One candidate at a time, the band gap of 16 crystals of space group Cc is calculated with PBE in VASP 6.6.1 until one lies within 0.100 eV of 2.543 eV. Structures used here come from an earlier relaxation with PBEsol. Each candidate's mean atomic mass, known beforehand, appears in the table below.

| candidate | mean atomic mass (u) |
|---|---|
| AlInO3 | 37.96 |
| GaCuSeS | 61.08 |
| SiGe | 50.36 |
| GeSeS | 61.22 |
| LiAsSe2 | 59.95 |
| SnCO4 | 32.45 |
| VNiBiO6 | 46.07 |
| AlGaInN3 | 42.26 |
| Fe2NiC | 45.60 |
| Ge2PNO | 41.25 |
| GaInS3 | 56.14 |
| TaNb2P3 | 76.61 |
| ZnSiS3 | 37.93 |
| LiAgSe3C | 60.62 |
| Si3Ge3N8 | 29.59 |
| Ga2Se3 | 75.27 |

Guiding the choice is a trend seen in earlier results for crystals of space group Cc, where a higher mean atomic mass mostly goes with a smaller band gap.

First in line is AlInO3, whose band gap is 2.357 eV. Since the result is below the target, the next candidate has a lower mean atomic mass. The choice is ZnSiS3 (37.93 u), which gives 2.571 eV. The target of 2.543 eV is met by ZnSiS3, at 2.571 eV, after two runs.